## Screening crystals that contain oxygen for a chosen elastic constant C12

The task: among 8 crystals that contain oxygen, find one with an elastic constant C12 of 79 GPa, give or take 4 GPa. Each candidate is calculated separately with rev-vdW-DF2, using CP2K 2026.2. Earlier calculations give the mean nearest-neighbour distance for each candidate, as listed here.

| candidate | mean nearest-neighbour distance (Å) |
|---|---|
| SrHfO3 (cubic perovskite) | 2.2248 |
| SnSiO4 (F-43m) | 1.6685 |
| WO2 (P6_3/mmc) | 2.0392 |
| SrTaO3 (cubic perovskite) | 2.1817 |
| CaO (rock salt) | 2.4102 |
| BaGeO3 (cubic perovskite) | 2.1640 |
| WO3 (P4/nmm) | 1.8273 |
| HfO2 (CdI2 type) | 2.0906 |

To choose the next candidate, we use a trend from earlier results for crystals that contain oxygen: where the mean nearest-neighbour distance is larger, the elastic constant C12 is mostly lower.

We start with SnSiO4, which gives 96 GPa. That's above the target. Next is WO3, whose mean nearest-neighbour distance is larger at 1.8273 Å, and it gives 198 GPa. This time the rule of thumb failed: WO3 took us further from the target. The mean nearest-neighbour distance alone does not decide the outcome. Since the result exceeds the target, the next candidate has a larger mean nearest-neighbour distance. This is CaO (2.4102 Å), which gives 56 GPa. Being below the target, the result points to a smaller mean nearest-neighbour distance. For SrHfO3 (mean nearest-neighbour distance 2.2248 Å), the calculation gave 77 GPa. So this crystal is the one we were looking for.